## GeSnC14 (P-4m2): biaxial strain in the (001) plane required for a given mean nearest-neighbour distance

At which biaxial strain in the (001) plane does the mean nearest-neighbour distance of GeSnC14 (P-4m2) come to 1.650 Å, within 0.001 Å? This is determined by calculations with GFN1-xTB in tblite. The available settings are limited to -1, -0.5, 0, +0.5 and +1 %, and no runs are possible in between.

At -1 %, the first calculation yields 1.646 Å.
Status: the value is too low. It is known that stretching a crystal usually moves its atoms apart. Setting -0.5 % lies on the side this indicates, and its result is 1.650 Å.
This is within tolerance of the target, and the search ends.